Among 10 crystals that contain phosphorus, we seek one with a volume per atom of 22.28 Å³ within 0.10 Å³. The calculations use GFN1-xTB as implemented in tblite 0.8.0, one candidate at a time.

The mean atomic mass is already known for every candidate, as listed below.

| candidate | mean atomic mass (u) |
|---|---|
| Al5AsP3N (Imm2) | 31.68 |
| Ga5AsP4 (I-4m2) | 54.74 |
| Ga4SbAs2P (Cm) | 72.68 |
| Al5InAsP5 (R3) | 39.96 |
| AlGa4As4P (I-4m2) | 63.65 |
| GaInP2 (Cm) | 61.62 |
| In4As2PN (R3m) | 81.76 |
| Ga4As3P (P-43m) | 66.83 |
| Al7GaP8 (R3m) | 31.65 |
| AlGa4SbAsP3 (Cm) | 59.55 |

Earlier results for crystals that contain phosphorus show that a higher mean atomic mass mostly goes with a larger volume per atom. This trend guides the choice of candidates. The first candidate is AlGa4SbAsP3. Its volume per atom comes out as 23.43 Å³. Since the value is above the target, we try Al5InAsP5, with a lower mean atomic mass of 39.96 u. This gives 22.22 Å³. This crystal is therefore the one sought, and the search ends.